Which of 12 films that contain tungsten comes to an ionisation energy of 8.413 eV, within 0.200 eV? Calculations with PBEsol in the unnamed code, made one candidate at a time, answer this.

Earlier calculations give the mean nearest-neighbour distance for every candidate, as shown below.

\begin{tabular}{lrrr}
\hline
candidate & crystal structure & film & mean nearest-neighbour distance (Å) \\
\hline
NiWO4(001) & P2/c & 4.9 Å & 1.799 \\
WPbS4(001) & I4\_1/a & 11.6 Å & 2.312 \\
W2CO(11-20) & P3m1 & 7.3 Å & 2.012 \\
WO3(100) & P4/ncc & 5.2 Å & 1.760 \\
WTeO6(10-10) & R-3 & 5.9 Å & 1.797 \\
RuWO4(001) & P-42\_1m & 5.7 Å & 1.834 \\
WMoN2(11-20) & P3m1 & 5.8 Å & 1.953 \\
Ta2WMoN4(010) & Cm & 6.1 Å & 1.953 \\
TiWO4(100) & Imm2 & 6.0 Å & 1.827 \\
WMoSi2C4(11-20) & P3m1 & 4.6 Å & 1.873 \\
CuWO4(001) & P2/c & 5.0 Å & 1.795 \\
WPbO4(001) & I4\_1/a & 11.9 Å & 1.910 \\
\hline
\end{tabular}

Earlier results for films that contain tungsten show that those with a larger mean nearest-neighbour distance mostly have a lower ionisation energy, and I used this to guide the choice.

I began with WMoN2(11-20), which gave 4.249 eV. This is too low, so I turned to a crystal with a smaller mean nearest-neighbour distance: WO3(100), whose mean nearest-neighbour distance is 1.760 Å. It gave 8.352 eV. This crystal is the one that was sought, and the search ended after two runs.